### Searching crystals that contain cobalt for a crystal with a target formation energy

Among 10 crystals that contain cobalt, I searched for one whose formation energy is -1.6853 eV/atom to within 0.0200 eV/atom. Each candidate was calculated separately with PBE in GPAW 26.7.0.

The table below gives the mean nearest-neighbour distance of each candidate, taken from earlier calculations.

\begin{tabular}{lrr}
\hline
candidate & structure & mean nearest-neighbour distance (Å) \\
\hline
YVCoCu & Amm2 & 2.413 \\
Fe3Co2Pd & P4/mmm & 2.499 \\
NbAlCoNi & Pmmm & 2.564 \\
Co3S4 & Fd-3m & 2.170 \\
CoCu & CsCl type & 2.462 \\
CoF3 & R-3c & 1.912 \\
CoAuSi2 & Pmc2\_1 & 2.330 \\
CoNi2PdSi2Ge2 & Pm & 2.337 \\
MgFeCo2 & P4/mmm & 2.493 \\
AlCoAg & P3m1 & 2.555 \\
\hline
\end{tabular}

For crystals that contain cobalt, earlier results show that a larger mean nearest-neighbour distance mostly goes with a higher formation energy, and I choose the next candidate on that basis. I started with NbAlCoNi and obtained -0.3097 eV/atom. To bring the value down, I picked Co3S4, with a smaller mean nearest-neighbour distance (2.170 Å), and got -0.4475 eV/atom. The result is above the target. Next came CoF3, with a smaller mean nearest-neighbour distance of 1.912 Å, which gave -1.6988 eV/atom. That matches the target of -1.6853 eV/atom within the tolerance, so this is the crystal I was after.